**The minimum direct gap of crystals of space group R3m that contain oxygen and a search for a chosen value**

The task is to pick, from 12 crystals of space group R3m that contain oxygen, one with a minimum direct gap of 4.87 eV, allowing 0.10 eV either way. The minimum direct gap of each candidate is calculated with PBE0@PBE in GPAW, one at a time. The structures themselves come from an earlier relaxation with PBEsol, not from the method used for the properties.

For each candidate we already know the mean atomic mass, as the following table shows.

| candidate | mean atomic mass (u) |
|---|---|
| MgGa3InCdO8 | 42.0 |
| MgAl3GaCdO8 | 29.7 |
| InAgPt3O8 | 72.0 |
| Si3CO8 | 18.7 |
| ZrSnPb2O6 | 72.0 |
| MgZnO2 | 30.4 |
| MgGa2O4 | 32.5 |
| NaPCO | 20.5 |
| MgZnAl3GaO8 | 26.3 |
| KNbO3 | 36.0 |
| ZrGe2SnO6 | 45.1 |
| Sn3CO8 | 41.3 |

Among crystals of space group R3m that contain oxygen, earlier results show that the minimum direct gap is mostly smaller when the mean atomic mass is higher. This guided which candidate we tried.

First we calculate Si3CO8, which gives 7.80 eV. That is too high. The next candidate should have a higher mean atomic mass, so we choose ZrGe2SnO6, with 45.1 u, and obtain 4.81 eV. So this is the crystal that was sought, and the search ends at this point.